The biaxial strain in the (001) plane at which Al4As3P (Pmm2) reaches a target mean nearest-neighbour distance

The task: find the biaxial strain in the (001) plane at which Al4As3P (Pmm2) has a mean nearest-neighbour distance of 2.410 Å, to within 0.001 Å. We compute with GFN1-xTB in tblite. Only 0, +1, +2 and +3 % are available as settings for the runs.

The first run, at 0 %, gives 2.391 Å. The current result is too low. We use the fact that stretching a crystal usually moves its atoms apart and choose +1 % as the next setting. This run gives 2.398 Å.

A linear estimate puts the target at about +2.7 %. The closest available setting is +3 %, which yields 2.410 Å. This matches the target 2.410 Å within the tolerance, so no further run is needed. The search uses three runs.